Search over biaxial strain in the (0001) plane for a target in-plane stress in ScGaIn2O6 (R3)

The question addressed here is what biaxial strain in the (0001) plane gives ScGaIn2O6 (R3) an in-plane stress of −11.377 GPa, within 1.000 GPa. It is answered by a sequence of PBE calculations in VASP. Calculations are available only at the following settings: -3, -1.5, +1.5 and +3 %.

The initial setting is +1.5 %, and the corresponding result is 4.833 GPa. So far the result is too high. It is known that more stretching needs more tensile stress. The search therefore moves to −3 %, which yields −10.758 GPa. This is close enough to the target of −11.377 GPa to satisfy the tolerance. The search therefore ends, having required two runs.